The question is which pressure brings the volume per atom of MgZn2O3 (Imm2) to 11.126 Å³, within 0.070 Å³. Runs with MACE-MPA-0 in MACE 0.3.16 are used to find it. The calculations are available only at the following settings: 0, 5, 10, 15 and 20 GPa.

The initial setting is 0 GPa. It gives 12.318 Å³. The last result was too high. The correction follows from the fact that pressure lowers the volume per atom. The next run was made at 5 GPa. This gave 11.871 Å³. Drawing a straight line through the last two points places the target near 13.3 GPa. At 15 GPa, the nearest setting, the result is 11.170 Å³. With this result, the target of 11.126 Å³ is met within the tolerance. The search is complete.

The runs described above are summarised below in chronological order.

<table>
<tr><th>pressure (GPa)</th><th>volume per atom (Å³)</th></tr>
<tr><td>0</td><td>12.318</td></tr>
<tr><td>5</td><td>11.871</td></tr>
<tr><td>15</td><td>11.170</td></tr>
</table>